**The minimum direct gap of crystals of three elements: finding a match to a target**

Among 12 crystals of three elements, one with a minimum direct gap of 4.059 eV, within 0.200 eV, is sought. Candidates are calculated one at a time with HSE06 in the unnamed plane-wave code.

For each candidate, the mean nearest-neighbour distance is known from earlier calculations:

```
candidate         mean nearest-neighbour distance (Å)
PbTiO3 (P4mm)                                    1.97
GaIn4N5 (R-3m)                                   2.27
SnPb3Te4 (C2/m)                                  3.21
MgCdTe2 (P-4m2)                                  2.81
CdPbO3 (R-3)                                     2.15
LuVO4 (I4_1/amd)                                 1.79
CuInS2 (I-42d)                                   2.38
KNbO3 (R3m)                                      2.05
Ti3Pb2O8 (C2/m)                                  1.99
ScTaO4 (P2/c)                                    1.95
Ga2GeTe (I-42d)                                  2.52
ScGaO3 (R-3c)                                    1.97
```

In earlier results for crystals of three elements, mean nearest-neighbour distance and minimum direct gap mostly move in opposite directions, a larger mean nearest-neighbour distance coming with lower values of minimum direct gap. The next candidate is chosen accordingly.

The first result, for Ga2GeTe, is 0.952 eV. The value is too low, so LuVO4 is tried next for its smaller mean nearest-neighbour distance of 1.79 Å. It gives 4.589 eV. By a straight line through the last two points, the target lies at a mean nearest-neighbour distance near 1.90 Å. The closest candidate left, ScTaO4 at 1.95 Å, yields 5.837 eV. Moving to ScTaO4 took the result away from the target, so the mean nearest-neighbour distance is only a rough guide. The search goes on. Since the value lies above the target, CuInS2 is chosen for its larger mean nearest-neighbour distance of 2.38 Å. Its result is 1.291 eV. Through the last two results, a straight line meets the target near a mean nearest-neighbour distance of 2.12 Å. CdPbO3, with 2.15 Å, is closest of those left and gives 1.262 eV. Against the rule of thumb, CdPbO3 moved the result away from the target. The mean nearest-neighbour distance alone does not decide, and the search continues. We are below the target and therefore move to a smaller mean nearest-neighbour distance. For PbTiO3, at 1.97 Å, we find 3.960 eV. That meets the target of 4.059 eV, and the search stops after six runs.